The target is a minimum direct gap of 0.58 eV for InAu7O4 (C2/m), to within 0.01 eV. Runs with PBE in VASP 6.6.1 at different values of the biaxial strain in the (100) plane are used to locate it. Only the settings -2, -1, 0, +1 and +2 % were available for the runs.

A first calculation at 0 % gives a value of 0.64 eV.

This is too high, and a single run does not show which way to go. A second run at -1 % gives 0.58 eV. This is within the tolerance of the target, so the search ends here.